Among 10 crystals that contain calcium, a crystal with a band gap of 3.513 eV, within 0.100 eV, was sought by calculating the band gap of one candidate after another with SCAN in VASP. The atomic positions and cell shapes had been optimized beforehand with PBEsol.

Each candidate's mean atomic mass, which is known in advance, appears in the following table.

| candidate | mean atomic mass (u) |
|---|---|
| CaH2 (Pnma) | 14 |
| Ca3PbO (Pm-3m) | 69 |
| SrCaZr2O6 (P4/mmm) | 41 |
| CaPd2Ge2 (I4/mmm) | 80 |
| SrCaSnPbO6 (I-4) | 55 |
| SrCaTiPbO6 (I-4) | 48 |
| RbCaSb (P4/nmm) | 82 |
| Rb2CaSnBrCl5 (Amm2) | 59 |
| BaCaCd2Si2 (Pmm2) | 76 |
| CaZr2PbO6 (P4/mmm) | 53 |

Among crystals that contain calcium, a higher mean atomic mass has in earlier results mostly gone with a smaller band gap, which served as a guide in choosing the next candidate.

For SrCaSnPbO6, the first crystal calculated, the band gap is 1.266 eV.

Since the value falls short of the target, the next candidate is CaH2, whose mean atomic mass is lower at 14 u. Its result is 3.453 eV.

This crystal is therefore the one that was sought, and the search ended there.